### Finding the strain along [001] under uniaxial stress at which ZrNbO4 (P4/mmm) reaches a given volume per atom

At which strain along [001] under uniaxial stress does the volume per atom of ZrNbO4 (P4/mmm) reach 10.95 Å³, within 0.01 Å³? Calculations with PBE in VASP answer this. We can run at 0, +0.8, +1.6 and +2.4 % and at no other setting.

The run at 0 % comes first and gives 10.79 Å³.

With the value too low and given that stretching a crystal usually gives it more volume, the search continues at +1.6 %: 10.89 Å³.

A linear estimate from the last two runs puts the target at about +2.56 %, so we run the closest setting, +2.4 %, and get 10.95 Å³.

This lies close enough to the target of 10.95 Å³, and the search is complete after three runs.